Goal: find the pressure at which Ca2ScNbO6 (P4/mmm) has a mean nearest-neighbour distance of 2.1361 Å within 0.0009 Å, using vdW-DF calculations in SIESTA. At settings other than 0, 1.5, 3 and 4.5 GPa, no runs can be done.

Starting at 3 GPa yields 2.1243 Å. The value so far is too low. Since pressure usually brings the atoms closer together, the next run moves to 1.5 GPa, which gives 2.1303 Å. By a linear estimate, the target lies at about 0.1 GPa. Running at the nearest setting, 0 GPa, yields 2.1365 Å. This falls within the tolerance, so the search for 2.1361 Å ends with three runs.